### The share of Co replaced by Ru at which AlCo (CsCl type) attains a given distance to the site's neighbours

Which share of Co replaced by Ru brings the distance to the site's neighbours of AlCo (CsCl type) to 2.5097 Å, within 0.0008 Å, was established by successive PBE calculations with CP2K. Only the settings 0, 6.25, 12.5 and 25 % can be examined, as the runs are restricted to these values.

At 12.5 %, the initial run yields 2.5073 Å. To learn how the value responds, a second run at 6.25 % follows the first, too low, result. It gives 2.5059 Å. According to a linear estimate from the last two runs, the target lies near 23.2 %. At 25 %, the nearest setting available, the calculation yields 2.5094 Å. The result of 2.5094 Å at 25 % lies within the tolerance, and the search ends after three runs.